At what biaxial strain in the (0001) plane does the strain normal to the plane of Li4NCl (R-3m) reach 0.403 %, within 0.040 %? To be settled by PBEsol calculations in Quantum ESPRESSO. Possible settings for the runs: -1, -0.5, +0.5 and +1 % only.

At +0.5 % the result is −0.209 %. As the value is too low and a crystal that is stretched in a plane usually gets thinner across it, the search moves to −0.5 %. This gives 0.210 %.

The last two runs, joined by a straight line, meet the target at roughly −0.96 %. Using −1 %, the nearest available, gives 0.421 %. That meets the target of 0.403 % within tolerance. No further runs needed.